Here we look for a crystal among 11 crystals that contain tin with a transverse speed of sound of 3.438 km/s, within 0.080 km/s, calculating the transverse speed of sound with SevenNet-0 in SevenNet candidate by candidate. Here are the candidates together with their volume per atom, as found in earlier calculations.

```
candidate    structure  volume per atom (Å³)
Ti2NbSnO8         Imm2                 11.62
Cd2SnSe3         P-3m1                 25.10
Sn6Te5Se          C2/m                 32.03
Al2GeSnO6           R3                 10.49
Cd2GeSnO6           R3                 12.71
SiGeSnO6            Cc                 13.14
MgAuSn          P6_3mc                 22.87
Zr10Al3Sn3       P-62m                 22.19
MgSiSnO5          Amm2                 11.56
Si2GeSn3S12         P1                 25.76
Sn4AsP3          Pm-3m                 22.38
```

Among crystals that contain tin, a larger volume per atom has mostly gone with a lower transverse speed of sound in earlier results. That is a useful guide for picking the next candidate.

The first candidate is Cd2SnSe3, and its transverse speed of sound comes out as 1.849 km/s. To bring the value up, a crystal with a smaller volume per atom is needed. Cd2GeSnO6, with a volume per atom of 12.71 Å³, gives 2.457 km/s. The value falls short, so the search turns to Al2GeSnO6, whose volume per atom is smaller at 10.49 Å³. Its result is 3.457 km/s. That is close enough to 3.438 km/s, which makes this the crystal the search was after.